Calculations with SevenNet-l3i5, performed in SevenNet, are used to determine the pressure at which the lattice parameter c of TiSiO4 (R-3m) equals 28.52 Å to within 0.01 Å. Calculations are available only at the following settings: 0, 2, 4 and 8 GPa.

At 2 GPa, the initial calculation yields 28.60 Å. So far the value is too high. It is known that pressure usually shortens the lattice parameters. The search therefore moves to 8 GPa, and the result is 28.40 Å. The last two results, joined by a straight line, point to about 4.4 GPa. Calculation at the nearest available setting, 4 GPa, returns 28.52 Å. With this result inside the tolerance, the search is complete after three runs.